The aim is to find the shear strain between [110] and [001] at which GaAlN2 (P-4m2) has a minimum direct gap of 4.178 eV within 0.007 eV, using HSE06@PBE calculations in GPAW 26.7.0. Crystal structures were taken from earlier PBEsol relaxations. Runs are available only at 0, +1.5, +3 and +4.5 %.

Run 1 at +1.5 %: 4.160 eV. The result is below the target. To learn the direction, a run at +3 % follows, which gives 4.110 eV. The direction was wrong. A run at 0 %, on the opposite side, gives 4.180 eV. This meets the target of 4.178 eV within the allowed deviation. No further runs are needed.